For PbTiO3 (P4mm), we look for the pressure that brings the minimum direct gap to 1.64 eV, allowing a tolerance of 0.01 eV. Each run is a calculation with WC in FLEUR MaX-R8.1. For the structures themselves we relied on a previous relaxation with PBEsol. It is worth stating the constraint explicitly: the only settings available for runs are 0, 2.5, 5, 7.5 and 10 GPa.

The first calculation is done at 5 GPa. It gives 1.76 eV.

The result lies above the target, and one run alone does not tell us the direction. At 0 GPa we get 2.20 eV.

A linear estimate from the last two runs puts the target at roughly 6.4 GPa. The nearest setting is 7.5 GPa, which gives 1.68 eV.

Since the change went the right way but not far enough, the next run is at 10 GPa. It gives 1.61 eV.

Between the neighbouring settings 7.5 GPa and 10 GPa the result passes the target of 1.64 eV, yet neither run falls within the tolerance. The best we have is 10 GPa, which gives 1.61 eV. If we interpolate linearly, the target corresponds to about 8.9 GPa.